For HfCo2Si2 (I4/mmm), we want to find the biaxial strain in the (001) plane at which the density comes to 9.13 g/cm³, within 0.02 g/cm³. We answer this with calculations using PBEsol in GPAW 26.7.0. Only the following settings are open to us for calculations: -1.6, -0.8, 0, +0.8 and +1.6 %. Any answer must come from one of these.

The first run, at -0.8 %, gives 9.05 g/cm³. At this point the result is too low. Here a basic fact helps us: stretching a crystal usually lowers its density. Following it, we choose -1.6 % for the next run and obtain 9.14 g/cm³. Because this is within the tolerance, the search is finished after two runs. If we want exactly 9.13 g/cm³, interpolating between the runs gives a setting of about -1.511 %.